The question here was which of the 14 crystals of space group Fm-3m that contain oxygen reaches a lattice parameter a of 8.2421 Å to within 0.0200 Å. I used PET-OMAD-S in UPET and calculated the candidates one after the other.

For every candidate the mean atomic mass was known beforehand, as shown in the table.

| candidate | mean atomic mass (u) |
|---|---|
| LiW2O6 | 52 |
| Ba2ZnMoO6 | 53 |
| Sr2YSbO6 | 48 |
| Rb2NbBiO6 | 57 |
| Sr2GaSbO6 | 46 |
| Sr2AlSbO6 | 42 |
| Sr2NbAlO6 | 39 |
| Ba2TiPbO6 | 63 |
| HfTiGe2O6 | 47 |
| WTeO6 | 51 |
| K2TaSbO6 | 48 |
| Rb2NbSbO6 | 48 |
| K2TaAsO6 | 43 |
| K2TaPO6 | 39 |

My choice was guided by a trend in earlier results for crystals of space group Fm-3m that contain oxygen: those with a higher mean atomic mass mostly also have a larger lattice parameter a.

My first calculation was for Rb2NbSbO6, with a result of 8.0565 Å. Because the result was too low, I looked for a higher mean atomic mass and chose Ba2ZnMoO6 at 53 u. I got 8.0762 Å. Since the result was below the target, I moved to a higher mean atomic mass and tried Rb2NbBiO6 (57 u), which gave 8.2422 Å. So this is the crystal I was searching for, and I stopped at this point.